Finding the share of Tl replaced by Mg that gives YTl (CsCl type) a target entropy at 298 K

At which share of Tl replaced by Mg does the entropy at 298 K of YTl (CsCl type) reach 41 J/(K·mol of atoms), within 1 J/(K·mol of atoms)? Calculations with PBEsol in Quantum ESPRESSO answer this. Keep in mind that the crystal can be computed at 0, 33.3, 66.7 and 100 % only.

We start at 0 %. The result is 50 J/(K·mol of atoms).

Next comes 66.7 %, which gives 41 J/(K·mol of atoms). It is chosen because the first run, made at the extreme setting, gave a value that was too high, so only settings on the opposite side are left to try.

The search is therefore complete after two runs, with the result within the tolerance.